This search looked for a crystal among 13 crystals that contain zirconium whose bulk modulus was 176.0 GPa to within 5.0 GPa. Each candidate was calculated separately with PET-OMat-S in UPET 0.3.1.

Earlier calculations had already given formation energy for every candidate. These values are listed below.

| candidate | structure | formation energy (eV/atom) |
|---|---|---|
| ZrNbIr2 | Amm2 | -0.6745 |
| Zr4In2FeCo2Ni | Amm2 | -0.3567 |
| ZrHf2CN2 | C2/m | -1.5843 |
| Zr5AuSn3 | P6_3/mcm | -0.6099 |
| ZrWSi2Ge2 | Amm2 | -0.1891 |
| ZrHf2Ti2N5 | Cm | -1.7778 |
| ZrCoSi2 | Pmn2_1 | -0.6411 |
| Zr2HfNbW4Si8 | Pm | -0.3731 |
| ZrHf3N4 | Imm2 | -1.7746 |
| ZrPdRuSi2 | I-4m2 | -0.7674 |
| ZrAl2W3C2 | P3m1 | -0.2077 |
| ZrHfNbN3 | P3m1 | -1.5370 |
| Zr5HfN6 | P2/m | -1.8188 |

In earlier results for crystals that contain zirconium, a lower bulk modulus was mostly found where the formation energy was higher. This trend guided the search.

1. ZrCoSi2 was calculated first and gave 156.6 GPa.
2. To bring the value up toward the target, ZrPdRuSi2 was taken next for its lower formation energy of -0.7674 eV/atom. The result was 174.0 GPa.

This crystal was within the tolerance of the target, and the search ended after two runs.